We want to find the pressure that brings the mean nearest-neighbour distance of La2Al6AuPt (Cm) to 2.622 Å, give or take 0.001 Å, using PBE in VASP 6.6.1. Runs can be done at 0, 1, 2 and 4 GPa, but not at any setting in between or beyond.

A first calculation at 0 GPa yields 2.651 Å.

So far the value is too high. Since pressure usually brings the atoms closer together, the next setting to try is 2 GPa, which gives 2.636 Å.

Drawing a straight line through the last two points puts the target near 3.9 GPa, so we run at 4 GPa, the closest setting available, and get 2.622 Å.

This result is close enough, so no further runs are needed.